Selecting one of the crystals that contain molybdenum by its mean nearest-neighbour distance

The search looks among 12 crystals that contain molybdenum for one with a mean nearest-neighbour distance of 2.5533 Å, to within 0.0300 Å. Candidates are calculated one after the other with PBE in CP2K. Below, each candidate is listed with its mean atomic mass, which is known beforehand.

```json
[
  {"candidate": "Ba2CoMoO6 (Fm-3m)", "mean atomic mass (u)": 52.55},
  {"candidate": "MoSi2C3 (Imm2)", "mean atomic mass (u)": 31.36},
  {"candidate": "Ta2VMoC4 (C2/m)", "mean atomic mass (u)": 69.60},
  {"candidate": "Ti2PtMo (Heusler)", "mean atomic mass (u)": 96.69},
  {"candidate": "ZrMoCN (P-3m1)", "mean atomic mass (u)": 53.30},
  {"candidate": "W4Mo (C2/m)", "mean atomic mass (u)": 166.26},
  {"candidate": "MoN (P6_3mc)", "mean atomic mass (u)": 54.98},
  {"candidate": "NbPt4MoSi6 (Pm)", "mean atomic mass (u)": 94.81},
  {"candidate": "TiMo5N6 (C2/m)", "mean atomic mass (u)": 50.97},
  {"candidate": "ZrMoC2 (R-3m)", "mean atomic mass (u)": 52.80},
  {"candidate": "WMo (CsCl type)", "mean atomic mass (u)": 139.90},
  {"candidate": "AlMoN2 (P4/mmm)", "mean atomic mass (u)": 37.74}
]
```

Among crystals that contain molybdenum, a higher mean atomic mass has mostly gone with a larger mean nearest-neighbour distance in earlier results, and the search uses this as a guide.

1. First, WMo is calculated. Its mean nearest-neighbour distance is 2.7470 Å.
2. Since the value is too high, the search turns to a lower mean atomic mass, choosing Ti2PtMo (96.69 u). It gives 2.7227 Å.
3. The result is above the target. The next candidate, Ta2VMoC4, has a lower mean atomic mass of 69.60 u and gives 2.1612 Å.
4. A straight line through the last two results puts the target at a mean atomic mass of about 88.52 u. Among the crystals left, NbPt4MoSi6 comes nearest, at 94.81 u, and gives 2.4613 Å.

The search ended without a match. Judging by the results so far and the rule that guided the search, the wanted crystal should have a mean atomic mass between 94.81 u and 96.69 u, but none of the untried candidates falls in that range. The closest result was that of NbPt4MoSi6, at 2.4613 Å.